**Searching among crystals of space group R3m for a wanted elastic constant C12**

The goal is to find which of 9 crystals of space group R3m has an elastic constant C12 of 109.2 GPa, within 1.0 GPa. The elastic constant C12 is calculated with PET-MAD-S 1.6+D3(BJ) in UPET 0.3.1, one candidate at a time.

Earlier calculations give the mean nearest-neighbour distance for every candidate. We collect them in the following table.

| candidate | mean nearest-neighbour distance (Å) |
|---|---|
| ZnPbSe2 | 2.58 |
| AlIn4Sb2P3 | 2.54 |
| SnPbAsP | 2.59 |
| MoTeSe | 2.60 |
| Ga5SbAs4 | 2.46 |
| Al2CS | 2.03 |
| Al4SbAs3 | 2.47 |
| Al4GaN5 | 1.89 |
| InSbTeSe2 | 2.81 |

Earlier results for crystals of space group R3m show a trend. Those with a larger mean nearest-neighbour distance mostly have a lower elastic constant C12. We use this to guide the choice.

1. The first crystal to be calculated is Al2CS. It gives 57.1 GPa.
2. This is too low. The next choice is Al4GaN5, which has a smaller mean nearest-neighbour distance of 1.89 Å. Its result is 109.1 GPa.

The result lies within the tolerance. This crystal is the answer, found after two runs.